The aim is to identify the share of Mg replaced by Cd for which the volume per atom of MgCN2 (R-3m) equals 11.52 Å³ to within 0.10 Å³. This is addressed by calculations with VASP at the PBEsol level. Only the settings 0, 33.3, 66.7 and 100 % could be sampled in the runs.

The initial run is performed at 0 % and gives 10.82 Å³.

Since the value at the extreme setting used first was too low, the search was continued on the only remaining side, with 33.3 %. A value of 11.55 Å³ was obtained.

This is within the tolerance of the target, 11.52 Å³, and the search was ended after two runs.

The setting that would give exactly 11.52 Å³ is estimated by interpolation to be about 31.9 %.